### Finding the share of Ni replaced by Co that gives Ni4Si3Ge (Pm) a chosen shear modulus

At which share of Ni replaced by Co does the shear modulus of Ni4Si3Ge (Pm) come to 79 GPa? The tolerance is 1 GPa. To answer this, I ran PET-OMat-S calculations in UPET. Runs are possible only at the following settings: 25, 50, 75 and 100 %.

The first run, at 100 %, gives 85 GPa. A value above the target at the end of the range leaves only one direction open. The run with 50 % comes next and gives 69 GPa. A linear estimate from the last two runs puts the target near 81 %. The closest setting I can use is 75 %. The result there is 79 GPa. The result matches 79 GPa within the tolerance. So the search stops after three runs.